### Locating the biaxial strain in the (001) plane at which GeN2 (Pa-3) attains a required static permittivity

We sought the biaxial strain in the (001) plane at which the static permittivity of GeN2 (Pa-3) reaches 15.8, within 0.1, using PBEsol calculations in the unnamed plane-wave code. Runs are available at 0, +0.5, +1 and +1.5 % and at no other settings.

A calculation at +1 % gives a value of 16.5. As the result lies above the target and one point alone does not show which way to proceed, we tried 0 % next, obtaining 15.8. With the target of 15.8 now matched within the tolerance, the search ends after two runs.